On the choice of biaxial strain in the (0001) plane for a given density of LaAl2BiO6 (R32)

The aim is to find the biaxial strain in the (0001) plane at which the density of LaAl2BiO6 (R32) reaches 7.557 g/cm³, within 0.020 g/cm³. This is determined by a series of PBEsol calculations in the unnamed code. Calculations are available only at the following settings: -1, 0, +1 and +2 %.

The initial setting is 0 %. This gives 7.679 g/cm³. The result up to this point is too high. Given that stretching a crystal usually lowers its density, the setting +2 % is examined next. It gives 7.454 g/cm³. A linear estimate from the two latest runs gives approximately +1.1 %. The nearest available setting is +1 %, where the result is 7.566 g/cm³. With this result inside the tolerance, the search is complete after three runs.

The following table summarises all runs in the sequence in which they were performed.

```
strain (%)  density (g/cm³)
0                     7.679
2                     7.454
1                     7.566
```